We are looking among 10 crystals of three elements for one with a shear modulus of 90.61 GPa, give or take 6.00 GPa. Candidates are calculated one by one with MACE-MPA-0 in MACE 0.3.16.

Here is the volume per atom of each candidate, taken from earlier calculations:

```
candidate  structure  volume per atom (Å³)
Al5NiCu4          Cm                13.758
Ta4WMo5       P4/mmm                16.657
WMo3Si8         Immm                13.557
TiSi5N8         R-3m                 8.922
HfCrC2        P4/mmm                10.644
AlCuO2           R3m                11.568
Si7Ge8Sn          Cm                22.490
MgAg4Sn        F-43m                20.549
CaAl2Ga2        Imm2                20.334
SnSiO4      P2_12_12                 9.988
```

The choice is guided by earlier results for crystals of three elements, where a larger volume per atom usually came with a lower shear modulus. The first candidate is MgAg4Sn, and its shear modulus comes out at 18.22 GPa. The result is below target, so a smaller volume per atom is called for. Ta4WMo5 has 16.657 Å³ and comes out at 94.15 GPa. So this is the one, and the search ends here.